The aim was a Fermi velocity of 12.911 ×10⁵ m/s for Si (I4_1/amd), within 0.010 ×10⁵ m/s, by adjusting the strain along [110] under uniaxial stress. All runs were PBE calculations in CP2K. We can run at 0, +1.5, +3 and +4.5 %, but not at anything in between or beyond those.

At 0 %, the starting point, the result was 12.686 ×10⁵ m/s. The opening run took the setting at one limit of the range and fell short. Every remaining candidate therefore lay on one side, and +3 % came next, giving 12.797 ×10⁵ m/s. Still short of the target, though heading the right way, so I pushed on to +4.5 % and got 12.913 ×10⁵ m/s. That falls within the tolerance, so no further runs were needed. Interpolating between the runs, exactly 12.911 ×10⁵ m/s would be reached at about +4.47 %.